### The density of states near the Fermi level across crystals that contain lead and how to locate a target value

We have 14 crystals that contain lead and want one with a density of states near the Fermi level of 0.18 states/eV per atom, give or take 0.02 states/eV per atom. The density of states near the Fermi level is calculated with r2SCAN, using the unnamed plane-wave code, for one crystal at a time.

Before starting, it helps to look at what is already known. The mean nearest-neighbour distance of each candidate has been calculated before and is given below.

\begin{tabular}{lrr}
\hline
candidate & structure & mean nearest-neighbour distance (Å) \\
\hline
ThPb & CsCl type & 3.406 \\
Si5Sn2Pb & Cm & 2.491 \\
GePb2C & P3m1 & 2.429 \\
ZrRuPb2O6 & Fm-3m & 2.160 \\
GePb4C3 & P-43m & 2.394 \\
TiMoPb2O6 & I4/m & 2.135 \\
SnPb & CsCl type & 3.362 \\
PtPb2 & fluorite & 2.925 \\
Ge2SnPb & Pmm2 & 2.627 \\
PtPb & NiAs type & 2.804 \\
Si5Pb3 & Amm2 & 2.503 \\
ThCu2Pb2 & P4/nmm & 2.751 \\
GeSn2Pb2 & Imm2 & 2.799 \\
SiSn2Pb & P2\_1/m & 2.638 \\
\hline
\end{tabular}

The search is guided by a trend seen in earlier results for crystals that contain lead, where a larger mean nearest-neighbour distance mostly goes with a higher density of states near the Fermi level. The search starts at PtPb, and the density of states near the Fermi level we obtain is 0.46 states/eV per atom. To bring the result down, we pick a crystal with a smaller mean nearest-neighbour distance, namely Si5Pb3 at 2.503 Å. The calculation gives 0.18 states/eV per atom. That is within the tolerance, so this crystal is the one we wanted.